# Tuning the biaxial strain in the (100) plane to reach a chosen minimum optical phonon frequency for HfSiSe (P4/nmm)

For HfSiSe (P4/nmm), the question was which biaxial strain in the (100) plane would bring the minimum optical phonon frequency to 89.10 cm⁻¹, within 0.20 cm⁻¹. Runs with PET-OMat-S in UPET 0.3.1 were made to settle it. Runs could be carried out only at -1, 0, +1 and +2 %, so the search was restricted to these settings.

Starting at +1 %, we found 85.50 cm⁻¹. The value was too low. Since one run could not tell us the direction, we tried +2 % next and obtained 79.45 cm⁻¹. Treating the last two results as lying on a straight line gave an estimate of about +0.4 %, so the next run was made at 0 %, yielding 88.45 cm⁻¹. Moving the right way but not far enough, we took a further step to -1 %. It gave 88.99 cm⁻¹. With the result inside the tolerance around the target of 89.10 cm⁻¹, the search finished after four runs.